The question: at which strain along [010] under uniaxial stress does the density of W4Te5S3 (Pm) reach 8.481 g/cm³, within 0.006 g/cm³? Calculations with rev-vdW-DF2 in VASP 6.6.1 answer it. Only the settings -1, 0, +1 and +2 % are open to us.

First run: at +2 %, the result is 8.434 g/cm³. So far the value is too low. We know that stretching a crystal usually lowers its density. The search therefore moves to 0 %. The result is 8.494 g/cm³.

The target lies between the results at 0 % and +2 %. So the next run is at +1 %, between the two. It gives 8.462 g/cm³. Consider the neighbours 0 % and +1 %. One result lies below 8.481 g/cm³, the other above. Both lie outside the tolerance. The closer of the two is 0 %, at 8.494 g/cm³. Drawing a straight line between them gives about +0.4 % for the target.